Searching crystals that contain sodium for a target band gap

This search goes through 12 crystals that contain sodium until one reaches a band gap of 2.9 eV within 0.2 eV. Calculations use LDA in ABINIT, one candidate at a time. Structures come from an earlier relaxation with PBEsol.

The candidates and their known mean atomic masses are listed here.

```
candidate   structure  mean atomic mass (u)
Na3Sc2InS6       C2/m                 38.84
Na4H3F         P4/mmm                 14.25
NaBF4            Cmcm                 18.30
K3NaCr2O8       P-3m1                 26.59
Na3NbS4         P-43m                 36.26
Na3AsS4         P-43m                 34.02
NaNbN2           R-3m                 35.98
NaTaN2           R-3m                 57.99
NaScSi2O6        C2/c                 22.01
NaScS2           R-3m                 33.02
NaRhO2           R-3m                 39.47
NaLi2Rh3O6       C2/m                 36.80
```

For crystals that contain sodium, earlier results link a higher mean atomic mass to a smaller band gap in most cases. This trend guides which candidate is tried next.

1. Starting with NaRhO2, we obtain a band gap of 1.1 eV.
2. Too low. The next candidate, NaScS2, has a lower mean atomic mass of 33.02 u and gives 1.5 eV.
3. The result is below the target. We move to a lower mean atomic mass and try K3NaCr2O8 (26.59 u), which gives 3.0 eV.

This crystal meets the target of 2.9 eV within tolerance, so the search stops.